We sought the biaxial strain in the (001) plane at which the density of ZrW2MoN4 (P2/m) reaches 12.556 g/cm³, within 0.030 g/cm³, using PET-OMAD-S calculations in UPET. Runs are available at -3, -2, -1 and 0 % and at no other settings.

Starting at 0 %, we obtain 12.229 g/cm³. Given that stretching a crystal usually lowers its density, and that the value found so far is too low, the search continues at -1 %. The result there is 12.397 g/cm³. From the last two runs, a linear estimate puts the target at approximately -1.9 %. At -2 %, the closest available setting, the value is 12.576 g/cm³. This meets the target within the tolerance, and the search is therefore complete.